Calculations with PBEsol in SIESTA were used to locate the strain along [001] under uniaxial stress at which the volume per atom of Ni3C (Pnma) came to 9.15 Å³, within 0.01 Å³. Only the settings 0, +1.2, +2.4 and +3.6 % were available for the calculations.

The starting point was 0 %, with a result of 9.04 Å³.

Because stretching a crystal usually gives it more volume and the last result was too low, the search proceeded to +1.2 %. This run gave 9.07 Å³.

A linear estimate from the last two runs placed the target near +4.4 %. The run at +3.6 %, the closest available setting, yielded 9.14 Å³.

With this value within the tolerance, the search ended.